Search among 11 sheets that contain sulfur for one with a minimum direct gap of 1.506 eV, with a tolerance of 0.040 eV. The minimum direct gap of each candidate is calculated in turn, with rev-vdW-DF2 in Quantum ESPRESSO 7.5.

Known mean nearest-neighbour distances of the candidates, taken from earlier calculations:

```
candidate	form	mean nearest-neighbour distance (Å)
WSeS	single layer	2.46
ZrS2	4 layers	2.57
Ge2Sb2S5	single layer	2.69
SnBiSbS4	single layer	2.78
HfSeS	parallel, Se over Hf	2.59
GaS	2 layers	2.35
PtSnSe2S2	3 layers	2.48
HfS2	4 layers	2.57
PdS2	single layer	2.19
AlGe2SbS5	single layer	2.60
TiS2	single layer	2.44
```

Within sheets that contain sulfur, earlier results mostly pair a larger mean nearest-neighbour distance with a smaller minimum direct gap. The selection follows this.

Starting with AlGe2SbS5, the result is 0.858 eV.

With the value too low, GaS comes next for its smaller mean nearest-neighbour distance of 2.35 Å, and it gives 2.054 eV.

The linear estimate from the last two results is a mean nearest-neighbour distance of about 2.46 Å. Of the crystals left, WSeS, at 2.46 Å, is nearest, and it gives 1.734 eV.

Above target, so the next pick is ZrS2, whose mean nearest-neighbour distance, 2.57 Å, is larger. Result: 1.577 eV.

A linear estimate from the last two results places the target near a mean nearest-neighbour distance of 2.62 Å. The closest remaining candidate is HfSeS (2.59 Å), which gives 1.528 eV.

Close enough to 1.506 eV. This crystal is the one, found after five runs.